Which of the crystals of space group C2 meets a target density

Which of 9 crystals of space group C2 has a density of 6.0 g/cm³, within 0.1 g/cm³? The density is calculated with optB88-vdW in CP2K 2026.2, one candidate at a time. For guidance, the mean atomic mass of each candidate is given here.

```
candidate   mean atomic mass (u)
Si2SnO6                    30.10
TiVSi2Ge2                  50.04
Nb3AsP2                    69.26
SeS5                       39.88
ZrHfSi2Ge2                 78.52
Al2Cu2SeS3                 44.53
TiNbSi2Ge2                 57.03
Al2Ag2SeS3                 55.61
Ti2Ta3NbC6                 66.96
```

Within crystals of space group C2, earlier results indicate that the density is mostly higher where the mean atomic mass is higher. This guides which candidate comes next. The search starts with SeS5, which gives 2.7 g/cm³. Too low, so the search moves to a higher mean atomic mass and takes TiNbSi2Ge2 (57.03 u), which yields 6.0 g/cm³. The search ends here. This crystal meets the target of 6.0 g/cm³.